Target: a mean nearest-neighbour distance of 2.5390 Å for WMoTe2S2 (P3m1), within 0.0020 Å. Variable: biaxial strain in the (0001) plane. Method: PBE+D3(BJ) in the unnamed code. The calculations can be done at 0, +1.5, +3 and +4.5 % and at no other setting.

First run: 0 %, giving 2.5191 Å. Because stretching a crystal usually moves its atoms apart and the current value is too low, the next setting to try is +3 %. This yields 2.5403 Å. The result is close enough to the target 2.5390 Å. No further run is needed.